Which of 11 crystals of three elements has a band gap of 7.35 eV within 0.20 eV? Candidates are calculated one after the other with r2SCAN50 in VASP 6.6.1. Geometry relaxation had been carried out with HSE06 and was not repeated here.

The table below gives the mean atomic mass for each candidate.

```
candidate          mean atomic mass (u)
Ga4SbAs3 (Pm)                      78.2
ZrSnO4 (Pmmm)                      45.7
ZrSnO4 (P-42_1m)                   45.7
ZrSnO4 (Pmm2)                      45.7
Sc2Ge2O7 (C2/m)                    31.6
ZrSnO4 (I4_1md)                    45.7
RhSbSe (P2_13)                    101.2
Ga4SbAs3 (Cmc2_1)                  78.2
Ga4SbAs3 (P6_3mc)                  78.2
IrSbSe (P2_13)                    131.0
GaCuO2 (R-3m)                      41.3
```

Earlier results for crystals of three elements show that those with a higher mean atomic mass mostly have a smaller band gap. This guides the choice of candidates.

RhSbSe is calculated first and gives 3.60 eV. Below target. Next is ZrSnO4 (Pmmm), with a lower mean atomic mass (45.7 u). Result: 7.28 eV. The target is reached with ZrSnO4 (Pmmm) (7.28 eV), after two runs.